The goal is a mean nearest-neighbour distance of 2.5537 Å, within 0.0100 Å. The candidates are 12 crystals of space group Pmm2 that contain platinum. We calculate them one after the other with PET-OMat-S, using UPET. The mean atomic mass of each candidate is already known. It is listed below.

```
candidate      mean atomic mass (u)
CoPtW2                       155.42
Mn2CoNi4Pt                    74.83
Ni2PtSi                       85.14
Fe2CoPt2Ru3                  108.00
Fe3CoNi4Pt4                  103.46
CoPtSiGe                      88.68
MnFe2Ni5Pt4                  103.37
Al6Co2NiCuPt2                 66.01
Fe2CoCu3Pt2                   93.93
MnFe2Pd7Pt2                  108.48
Ga2Cd3Pt3                    132.74
FeNiPt2                      126.17
```

Which candidate comes next? For crystals of space group Pmm2 that contain platinum, earlier results help. A higher mean atomic mass there mostly means a larger mean nearest-neighbour distance. First we calculate MnFe2Ni5Pt4. Its mean nearest-neighbour distance is 2.5661 Å. The result is too high. Next comes a crystal with a lower mean atomic mass. We take CoPtSiGe (88.68 u) and get 2.3852 Å. This falls short. We try Fe2CoCu3Pt2, with a higher mean atomic mass of 93.93 u. It gives 2.5189 Å. The target was 2.5537 Å. Based on the results and the rule behind the search, the mean atomic mass of the wanted crystal should lie between 93.93 u and 103.37 u. No candidate left to try has a mean atomic mass there. The nearest value came from MnFe2Ni5Pt4: 2.5661 Å.